Question: which of 9 crystals of three elements has a mean nearest-neighbour distance of 1.9331 Å, within 0.0300 Å? The mean nearest-neighbour distance is calculated for one candidate at a time, with CHGNet 0.3.0 in the chgnet package. Known mean atomic masses of the candidates:

```
candidate,structure,mean atomic mass (u)
W3MoO12,Pmm2,52
Mn4ZnO8,C2/m,32
BaBiO3,R-3,79
Cd2SeS,P-4m2,84
Ca2GeO4,I4/mmm,31
MgCdTe2,P3m1,98
LiNb2O5,Pnma,34
HfSiC2,P6_3mc,58
Hf4TiN5,I4/mmm,83
```

Guide for the choice: in earlier results for crystals of three elements, mean atomic mass and mean nearest-neighbour distance mostly rise together.

1. The first calculation, for Hf4TiN5, gives 2.1958 Å.
2. Since the value is too high, a crystal with a lower mean atomic mass is chosen next. This is HfSiC2, with 58 u, and it gives 1.9406 Å.

That matches. Search done after two runs.